Calculations with PBEsol in VASP 6.6.1 are used to find the biaxial strain in the (010) plane at which HfGe2N4 (Pm) has a minimum direct gap of 1.42 eV. A deviation of up to 0.03 eV is accepted. The available settings are 0, +1.5, +3 and +4.5 %, and no others can be run.

At 0 %, the first value is 1.55 eV. An end setting was tried first, and the value it gave lies above the target. The remaining candidates are therefore all on one side. +1.5 % is next and yields 1.41 eV. That meets the target within the tolerance, so the search finishes with two runs. Interpolated between the runs, 1.42 eV itself lies at about +1.39 %.